# In-plane stress of Ti2SnPb3O9 (P4mm) as a function of biaxial strain in the (100) plane

The aim is to find the biaxial strain in the (100) plane at which the in-plane stress of Ti2SnPb3O9 (P4mm) equals -1.9 GPa to within 0.4 GPa. Calculations were performed with PBEsol in VASP 6.6.1. Within this data set, the setting takes the values -2, -1, +1 and +2 % only.

The search starts at +2 %, with a result of 3.1 GPa. It is known that more stretching needs more tensile stress. As the value so far is too high, the next run used +1 % and yielded 1.7 GPa. Drawing a straight line through the last two points places the target at about -1.6 %. The run at -2 %, the nearest available setting, gives -4.5 GPa. A straight line through the last two runs reaches the target at about -0.7 %. The nearest available setting is -1 %, which gives -2.0 GPa. This is within the tolerance, and the search ends after four runs.